### Matching a target effective electron mass among crystals that contain cadmium

The search covers 12 crystals that contain cadmium. The goal is an effective electron mass of 0.043 mₑ, within 0.010 mₑ. Each candidate is calculated in turn with PBE in VASP.

The minimum direct gap of each candidate is known from earlier calculations. The table lists it.

```
candidate       structure  minimum direct gap (eV)
CaCdF4               R-3m                      4.6
Zn2CdSnTe2Se2        Cmm2                      1.1
BaCdSO                R3m                      1.8
AlInCdO4              R3m                      1.1
ZnCd2Se3            I-4m2                      0.6
BeCd2TeSe2           P3m1                      0.9
Mg2ZnCdTe4            R3m                      1.1
ZnBe5Cd3Hg3S12       P31m                      0.8
BaCdSbF            P4/nmm                      0.3
Mg2Zn5CdS8            R3m                      1.7
Cd3HgSe2S2             Pm                      0.2
Be4CdSe5            I-4m2                      2.3
```

Earlier results for crystals that contain cadmium show that a larger minimum direct gap mostly goes with a larger effective electron mass. This guides the choice among the candidates.

1. First comes Be4CdSe5, with an effective electron mass of 0.247 mₑ.
2. The result is above the target, so a crystal with a smaller minimum direct gap comes next. This is ZnCd2Se3, with 0.6 eV. Its result is 0.062 mₑ.
3. By a straight line through the last two results, the target lies near a minimum direct gap of 0.4 eV. BaCdSbF comes closest among the rest (0.3 eV) and gives 0.185 mₑ.
4. The rule of thumb fails for BaCdSbF, since the result moved away from the target. More than the minimum direct gap plays a role. The search goes on. As the result is above the target, Cd3HgSe2S2 was chosen next for its smaller minimum direct gap (0.2 eV). This gives 0.045 mₑ.

This crystal is the one sought. No further candidates need checking.